Setting the share of P replaced by As to match a wanted density for AlIn5P6 (Pmm2)

We want to find the share of P replaced by As at which AlIn5P6 (Pmm2) has a density of 5.0 g/cm³, give or take 0.1 g/cm³. The runs use r2SCAN in VASP. Only the following settings are available for runs: 0, 33.3, 66.7, 83.3 and 100 %.

The first run, at 0 %, gives 4.4 g/cm³. With the first run at the end of the range already too low, every remaining candidate lies on one side. The workflow picks 33.3 % and obtains 4.7 g/cm³. Drawing a straight line through the last two points puts the target near 67 %. We run at 66.7 %, the closest setting we can use, and get 5.0 g/cm³. This meets the target within the tolerance. The search took three runs in total.